## Finding the biaxial strain in the (0001) plane that gives Ca5ZnO6 (P-6m2) a target band gap

The target here is a band gap of 2.33 eV for Ca5ZnO6 (P-6m2), accepted within 0.01 eV. Runs at different values of the biaxial strain in the (0001) plane are calculated with PBE in CP2K until one meets it. The crystal structures used here were relaxed beforehand with r2SCAN. Calculations are possible at -1.5, 0, +1.5 and +3 %. Settings in between these values are not covered.

The search starts at -1.5 %, where the result is 2.46 eV. With the first run at the edge of the available settings already too high, the search can only continue in one direction. It proceeds to 0 %, where the result is 2.39 eV. A straight line through the last two runs reaches the target at about +1.3 %. The nearest available setting is +1.5 %, which gives 2.33 eV. With this result inside the tolerance, the workflow stops, having used three runs in total.